### How the biaxial strain in the (001) plane controls the strain normal to the plane of Al2WMo (C2/m)

Calculations with r2SCAN in GPAW 26.7.0 are used to find a biaxial strain in the (001) plane for Al2WMo (C2/m). At that setting, the strain normal to the plane should equal 0.6 % within 0.1 %. The choice of setting is limited. A run can be made at -2, -1, +1 and +2 % only.

At +1 %, the starting point, the value is -0.6 %. So far the result is too low. It is known that a crystal that is stretched in a plane usually gets thinner across it. The search therefore moves to -1 %. The value there is 0.6 %. This is within the tolerance. No further run is needed.